**Electronic permittivity of Hf3PbO8 (Immm) as a function of biaxial strain in the (001) plane**

This search uses PBEsol in the unnamed plane-wave code to find out at which biaxial strain in the (001) plane the electronic permittivity of Hf3PbO8 (Immm) comes to 5.24, within 0.01. For this, the options are -3, -2, -1 and 0 %, with nothing outside that list.

The first run, at -2 %, gives 5.18.

The result falls short of the target. To see which way to go, a second run at -1 % follows, giving 5.25. That falls within tolerance, which finishes the search in two runs.